The question here is at which strain along [111] under uniaxial stress the minimum direct gap of AlAs (zinc blende) reaches 1.623 eV, within 0.005 eV. I answered it with WC calculations in Elk. The crystal structures were relaxed beforehand with a different method, PBE. I should say that runs are possible at -3, -2, -1 and 0 % and at nothing in between.

Starting at 0 %, the result was 1.648 eV.
The first run was at one end of the available settings, and its result came out too high. That leaves only the settings on one side, so the next run used -2 %, which gives 1.592 eV.
Going by a straight line through the last two points, the target should be reached near -0.9 %. The nearest available setting, -1 %, gave 1.626 eV.
This result is close enough to 1.623 eV, so no further runs are needed. The search took three runs in total.